The pressure is to be found at which Cd5TeSeS3 (Imm2) has a minimum direct gap of 1.67 eV, within 0.02 eV. Calculations are done with HSE06+D3(BJ) in VASP. The crystal structures had been relaxed with a different method, PBE, before these calculations. Calculations are possible at 0, 2, 4, 6 and 8 GPa and at no other setting.

The search begins at 0 GPa, which gives 1.34 eV. An extreme setting was used first and produced a result below the target. Only one side of the range is left to search. 4 GPa gave 1.52 eV. A straight line through the last two runs reaches the target at about 7.3 GPa. The nearest available setting, 8 GPa, gives 1.67 eV. This result lies within the tolerance, so no further runs are needed. Total: three runs.